## Biaxial strain in the (001) plane required for a chosen mean nearest-neighbour distance in ZnCdTeSe (Pmm2)

Target: a mean nearest-neighbour distance of 2.5895 Å for ZnCdTeSe (Pmm2), to within 0.0010 Å, by varying the biaxial strain in the (001) plane. Calculations were done with Stillinger-Weber in LAMMPS. Calculations can only be run at the following settings: 0, +1, +2 and +3 %.

The run at 0 % comes out at 2.5704 Å. So far the result is too low, and stretching a crystal usually moves its atoms apart. That points to +1 %, which gives 2.5798 Å. Drawing a straight line through the last two results suggests about +2.0 %. The nearest setting we can use is +2 %, giving 2.5894 Å. That is within the tolerance of the target, so the search stops here.